### Identification of a crystal of prescribed effective electron mass among crystals of 5 elements

For 12 crystals of 5 elements, the effective electron mass is computed one by one with vdW-DF-C09 using SIESTA, until a value of 0.34 mₑ within 0.03 mₑ is found. Structural relaxation was carried out in advance with PBEsol. For each candidate, the band gap from earlier calculations is given in the table below.

```
candidate           band gap (eV)
Na2H6SeSO10 (P1)              4.0
Ag2H6SeSO10 (P1)              1.6
Ca2MgP2H4O10 (P-1)            5.6
Rb2SnPbIBr5 (Pmmm)            0.7
Li2H6SeSO10 (P1)              4.0
Tl2SnPbIBr5 (Pmmm)            0.5
SrZrSnPbO6 (I-4)              3.3
BaNaZrBiO6 (F-43m)            1.2
YTaSiGeO8 (I-4)               3.4
K2SnPbIBr5 (Pmmm)             0.6
ZrHfTiGeO8 (Pm)               1.8
Y2Sc2AlGaN6 (C2)              0.7
```

For crystals of 5 elements, a larger effective electron mass has mostly been found together with a larger band gap in earlier results, and candidates are chosen on this basis.

A first calculation is made for Rb2SnPbIBr5, giving 0.14 mₑ.

Since the result is too low, a larger band gap is required. The candidate BaNaZrBiO6 (1.2 eV) gives 0.33 mₑ.

The crystal looked for is thus identified, its result matching the target of 0.34 mₑ.